**The substitution energy of point defects in crystals that contain aluminium compared with a target value**

Among 17 point defects in crystals that contain aluminium, a crystal with a substitution energy of 1.38 eV, within 0.10 eV, is sought. Calculations with PBEsol in VASP are carried out for one candidate after another. Listed below, for each candidate, is the distance to the site's neighbours as obtained in earlier calculations.

```
candidate,crystal structure,defect,mean distance to neighbours (Å)
AlF3,R-3c,"O-doped, cell of 32 atoms",1.847
AlMo3,Pm-3n,"Ga-doped, cell of 32 atoms",2.752
Al4GaP5,R3m,"C-doped, cell of 30 atoms",2.002
Al5GaSb2As4,Cm,"Ge-doped, cell of 24 atoms",2.558
AlInS3,R-3,"Sn-doped, cell of 30 atoms",2.608
Al4SbAs2P,Pmm2,"Si-doped, cell of 32 atoms",2.421
SrAl4,I4/mmm,"Ba-doped, cell of 25 atoms",3.494
AlGa2In3Sb6,P3m1,"Mg-doped, cell of 36 atoms",2.752
AlIn2Sb3,P3m1,"Mg-doped, cell of 36 atoms",2.757
AlIr,CsCl type,"Zn-doped, cell of 32 atoms",2.613
Al2Ru,Fddd,"Zn-doped, cell of 24 atoms",2.634
Al,I4/mmm,"Mg-doped, cell of 36 atoms",2.876
LiAl,I4_1/amd,"Ga-doped, −0.75% biaxial strain in the (001) plane, cell of 32 atoms",2.730
GaAlP2,P3m1,"Zn-doped, cell of 36 atoms",2.340
Al2AsP,R3m,"S-doped, cell of 28 atoms",2.448
Ta3Al5,P4/mmm,"In-doped, cell of 32 atoms",2.899
InAlSb2,R3m,"Pb-doped, cell of 28 atoms",2.964
```

The choice was guided by earlier results for point defects in crystals that contain aluminium, in which the substitution energy is mostly lower where the distance to the site's neighbours is larger.

For the first candidate, Si-doped Al4SbAs2P, a value of 2.06 eV is found.

Since the value is too high, a candidate with a larger distance to the site's neighbours is chosen. Zn-doped Al2Ru (2.634 Å) gives 1.13 eV.

A straight line through the last two results puts the target at a distance to the site's neighbours of about 2.577 Å. Of the remaining candidates, Ge-doped Al5GaSb2As4 comes closest with 2.558 Å, and it gives 1.42 eV.

The target of 1.38 eV is matched within the tolerance by this crystal, and the search was closed after three runs.